Target: a volume per atom of 23.85 Å³ for LuTlS2 (R-3m), within 0.02 Å³. Setting varied: strain along [0001] under uniaxial stress. Method: PBEsol in GPAW 26.7.0. For this question, the choice is limited to -1, 0, +1 and +2 %, since those are the only settings at which runs are possible.

Starting at +1 %, we obtain 24.07 Å³. At this point the result is too high. It is known that stretching a crystal usually gives it more volume. Following that, the next run uses 0 %, and the value there is 23.96 Å³. Drawing a straight line through the last two results, the target falls at about -1.0 %. The nearest setting we can use is -1 %. It gives 23.86 Å³. This falls inside the tolerance, so no further runs are needed. In total the search took three runs.